**Search among films with (001) faces for a wanted electron affinity**

We searched 8 films with (001) faces for one with an electron affinity of 4.67 eV, within 0.06 eV, calculating the electron affinity of each candidate in turn with PBE in CP2K. Structural relaxation had been carried out earlier with LDA, and the relaxed structures were used as given.

The band gap of each candidate was already known from earlier calculations and is listed below.

```
candidate      crystal structure    film  band gap (eV)
AlGaInN3(001)               P2_1  14.6 Å          1.752
PdAs2(001)                  Pa-3   6.0 Å          0.155
TiO2(001)               I4_1/amd  14.2 Å          1.462
SiO2(001)               P4_12_12   5.2 Å          3.421
AgTcO4(001)               I4_1/a   5.5 Å          1.180
MgTi2O5(001)                Cmcm   4.9 Å          2.782
RuP4(001)                    P-1  18.5 Å          0.429
Na4Br2O(001)              I4/mmm   7.3 Å          2.226
```

The choice of the next candidate followed earlier results for films with (001) faces, in which a larger band gap was mostly accompanied by a smaller electron affinity.

We started with AlGaInN3(001), which gave 4.29 eV. The value fell short of the target, so the search turned to a crystal with a smaller band gap, TiO2(001) at 1.462 eV. The result was 4.65 eV. This was the crystal we had been looking for, and the search ended there.